Searching among crystals that contain tellurium for a target effective electron mass

Among 13 crystals that contain tellurium, we look for an effective electron mass of 0.19 mₑ, within 0.03 mₑ, by computing one candidate at a time with PBEsol in the unnamed plane-wave code. The following table collects the minimum direct gap of each candidate as obtained in earlier calculations.

| candidate | minimum direct gap (eV) |
|---|---|
| Mg2Zn2CdTe5 (I-4m2) | 1.34 |
| MoTe3O12 (P4/m) | 0.86 |
| Mg2TeSe (P-6m2) | 1.32 |
| KAgTe (P4/nmm) | 0.73 |
| Na5AgTe3 (P-62m) | 0.67 |
| ScCuTe2 (I-42d) | 1.10 |
| RbLuTe2 (I4/mcm) | 1.64 |
| Mg2ZnCdTe4 (P3m1) | 1.12 |
| Zn2Cd3Te5 (R3m) | 0.69 |
| Y2BeAs2Te (P-6m2) | 1.43 |
| Mg2Zn2TeSe3 (R3m) | 0.44 |
| Zn5Te3S2 (R3m) | 0.30 |
| LuTlTe2 (I4/mcm) | 0.91 |

For crystals that contain tellurium, a larger minimum direct gap mostly goes with a larger effective electron mass in earlier results. We use this trend to choose the next candidate. The first candidate is ScCuTe2, whose effective electron mass comes out at 1.52 mₑ. The value exceeds the target. We therefore choose Zn5Te3S2, whose minimum direct gap is smaller at 0.30 eV, and obtain 0.10 mₑ. From a straight line through the two most recent results, the target corresponds to a minimum direct gap of about 0.35 eV. The closest remaining crystal is Mg2Zn2TeSe3 (0.44 eV), with a result of 0.11 mₑ. The value falls short of the target. We therefore choose Na5AgTe3, whose minimum direct gap is larger at 0.67 eV, and obtain 0.17 mₑ. With this result inside the tolerance, the search identifies this crystal and concludes after four runs.